**Finding the share of In replaced by Bi that gives InAu2Pd (P4/mmm) a chosen volume per atom**

At which share of In replaced by Bi does the volume per atom of InAu2Pd (P4/mmm) reach 17.821 Å³, within 0.100 Å³? We answer this with calculations using PET-MAD-S 1.6 in UPET 0.3.1. Only the following settings can be used in a run: 0, 25, 50, 75 and 100 %.

We start at 0 %. The result is 17.519 Å³. The result of the first run, made at the edge of the range of settings, was below the target. This leaves settings on one side only. Of these, 25 % is run next, with the result 18.042 Å³. The search ends without a match. The target of 17.821 Å³ lies between the results for the neighbouring settings 0 % and 25 %, but neither result is within the tolerance. The closer of the two is 25 %, with 18.042 Å³. A straight line between the two results reaches the target at about 14 %.